Calculations at the PBE level in the unnamed plane-wave code were used to locate the pressure at which NbWO5 (I4mm) attains a mean nearest-neighbour distance of 1.8509 Å, to within 0.0010 Å. Runs can be carried out only at 0, 2, 4, 6 and 8 GPa, with no intermediate settings.

The first run, at 0 GPa, gives 1.8806 Å. With the current value too high, the choice of the next setting follows from the fact that pressure usually brings the atoms closer together. Accordingly, 4 GPa is calculated next and yields 1.8653 Å. The linear estimate based on the last two runs is about 7.8 GPa, and the closest setting that can be used, 8 GPa, gives 1.8515 Å. The value is within the tolerance, which ends the search.